## A search by surface energy among films with (10-10) faces

The task: among 9 films with (10-10) faces, find a crystal with a surface energy of 0.570 J/m², within 0.060 J/m². VASP with PBE calculates one candidate after another. We know the mean nearest-neighbour distance of each candidate from earlier calculations, and the table shows these values.

```
candidate,crystal structure,film,mean nearest-neighbour distance (Å)
CoPd(10-10),R-3m,4.6 Å,2.4546
ZnS(10-10),P6_3mc,4.4 Å,2.2007
Na2LiSn(10-10),P6_3/mmc,8.7 Å,2.9473
CdPbSeS(10-10),P6_3mc,3.6 Å,2.6322
Al2InN3(10-10),P-3m1,7.9 Å,1.9419
AlNi(10-10),R-3m,3.9 Å,2.3997
CuAuSb2(10-10),P-3m1,3.8 Å,2.6670
ScInO3(10-10),P6_3/mmc,9.0 Å,2.0804
InP(10-10),NiAs type,10.1 Å,2.7533
```

Earlier results for films with (10-10) faces guide the search. In these crystals, the surface energy is mostly lower when the mean nearest-neighbour distance is larger.

The search starts with AlNi(10-10), whose surface energy comes out as 1.565 J/m².

The result lies above the target. We therefore turn to InP(10-10), whose mean nearest-neighbour distance of 2.7533 Å is larger, and obtain 0.553 J/m².

With this result, the search has found the crystal it needs.